## Search of crystals of three elements for a wanted minimum direct gap

The question was which of 9 crystals of three elements has a minimum direct gap of 1.207 eV, within 0.070 eV. The minimum direct gap was calculated with PW91 in GPAW, for one candidate at a time. Before these calculations, the structures were relaxed with PBE. The following table lists the mean atomic mass of each candidate, as already known:

```
candidate	mean atomic mass (u)
Si2CO6 (C222)	18.24
AgBiS2 (R-3m)	95.24
HfSnO4 (P-4m2)	60.20
CaY2S4 (spinel)	49.45
Ga4AsP3 (Cm)	55.84
Mg3Zn5O8 (Pm)	32.99
ZnCd3Te4 (Cm)	114.13
SnPTe3 (P2_1/c)	106.50
HfTiO4 (Cmmm)	48.39
```

Among crystals of three elements, earlier results indicate that the minimum direct gap is mostly smaller where the mean atomic mass is higher. This served as a guide in the search. A value of 2.511 eV was obtained for CaY2S4, the first candidate. The result exceeded the target, and HfSnO4, whose mean atomic mass was 60.20 u, was chosen for its higher mean atomic mass. It gave 1.767 eV. To bring the result down, AgBiS2 was taken next, as its mean atomic mass of 95.24 u is higher. It gave 1.187 eV. The tolerance is met, so this is the crystal that was being looked for.